Which of 10 crystals that contain nitrogen has an effective electron mass of 4.1 mₑ within 0.1 mₑ? To answer this, the effective electron mass was calculated candidate by candidate using HSE06+D3(BJ) in the unnamed plane-wave code.

The table below lists the band gap of each candidate as known from earlier calculations.

| candidate | band gap (eV) |
|---|---|
| HgH4C3Br2N (P-1) | 3.799 |
| HgH4C3NF2 (P-1) | 3.958 |
| HgH4C3NCl2 (P-1) | 4.108 |
| ZnH10C10Br4N2 (P2_1/c) | 2.842 |
| ZnH10C10N2F4 (P2_1/c) | 3.794 |
| H4C4NO (C2/c) | 3.618 |
| H4C9N2O (C2/m) | 2.853 |
| H3C8NOF2 (P2_1/c) | 1.691 |
| C8NCl4 (P-1) | 1.854 |
| SeC2S2N2 (Pnma) | 3.310 |

Earlier results for crystals that contain nitrogen show that those with a larger band gap mostly have a smaller effective electron mass. This trend guided the choice of candidates.

Starting with H4C9N2O, the effective electron mass comes out as 1.4 mₑ. This is below the target, so a crystal with a smaller band gap was chosen next: H3C8NOF2, whose band gap is 1.691 eV. It gives 4.7 mₑ. The linear estimate from the last two results is a band gap of about 1.902 eV. The closest remaining candidate is C8NCl4, with 1.854 eV, and it yields 4.4 mₑ. This is above the target, so a crystal with a larger band gap was chosen next: ZnH10C10Br4N2, whose band gap is 2.842 eV. It gives 4.1 mₑ. The result matches the target of 4.1 mₑ within the tolerance, so this is the crystal sought.